**Selecting from crystals of two elements by density**

Which of 11 crystals of two elements has a density of 5.8 g/cm³, within 0.3 g/cm³? We calculate the density one candidate at a time with PBE in the unnamed plane-wave code.

The candidates and their known mean atomic masses:

| candidate | structure | mean atomic mass (u) |
|---|---|---|
| VI | rock salt | 88.9 |
| SnSe4 | P-43m | 86.9 |
| Cu2Sb3 | P6/mmm | 98.5 |
| Sc4Si | Pm-3m | 41.6 |
| Ta3Cu | I4/mmm | 151.6 |
| Lu2Al | antifluorite | 125.6 |
| B2N | R-3m | 11.9 |
| ZnAl | rock salt | 46.2 |
| Ru2Mo | antifluorite | 99.4 |
| NaP2 | fluorite | 28.3 |
| Si6Ge | I4/mmm | 34.4 |

We let earlier results guide the choice: for crystals of two elements, the density is mostly higher where the mean atomic mass is higher. The search begins with Ta3Cu and obtains 14.8 g/cm³. Since the value is too high, we choose ZnAl, with a lower mean atomic mass of 46.2 u, and obtain 4.1 g/cm³. Too low, so we turn to a higher mean atomic mass and pick SnSe4 (86.9 u). The result is 5.4 g/cm³. A linear estimate from the last two results suggests a mean atomic mass of roughly 99.4 u. The closest remaining candidate is Ru2Mo (99.4 u), which yields 9.7 g/cm³. A straight line through the last two results places the target at a mean atomic mass of about 88.1 u. Among the remaining candidates, VI comes nearest, with 88.9 u, and gives 5.7 g/cm³. With this the target 5.8 g/cm³ is reached, and this crystal is our answer. The search uses five runs.